### Screening crystals that contain calcium by density of states near the Fermi level

We look for a crystal among 13 crystals that contain calcium whose density of states near the Fermi level is 0.625 states/eV per atom, within 0.020 states/eV per atom. The density of states near the Fermi level is calculated with r2SCAN, using VASP, for one candidate after the other.

The table below collects the mean nearest-neighbour distance of the candidates, taken from earlier calculations.

```
candidate                  mean nearest-neighbour distance (Å)
CaGe2 (rutile)                                            2.44
CaFeSbF (P4/nmm)                                          2.50
CaLiGa (P-6m2)                                            2.93
CaMg2Pb (P4/mmm)                                          3.17
Ca2TiVO6 (P4/mmm)                                         2.06
CaIn2 (cubic Laves)                                       3.23
CaPd2Si2 (I4/mmm)                                         2.58
CaZn2 (P6/mmm)                                            2.77
CaTaO3 (cubic perovskite)                                 2.16
Ca2N (R-3m)                                               2.43
CaTl (CsCl type)                                          3.34
CaAu3 (I4/mmm)                                            3.01
CaHg2 (P6/mmm)                                            3.03
```

In earlier results for crystals that contain calcium, the mean nearest-neighbour distance and the density of states near the Fermi level mostly rise together, so a larger mean nearest-neighbour distance points to a higher density of states near the Fermi level. This guides the choice. The search starts with CaPd2Si2, which gives 0.491 states/eV per atom. Since the result is below the target, we look for a larger mean nearest-neighbour distance. CaLiGa, at 2.93 Å, gives 0.760 states/eV per atom. The linear estimate from the last two results is a mean nearest-neighbour distance of about 2.75 Å. The closest remaining candidate is CaZn2, with 2.77 Å, and it yields 0.624 states/eV per atom. That is close enough to 0.625 states/eV per atom, and the search among the crystals is complete.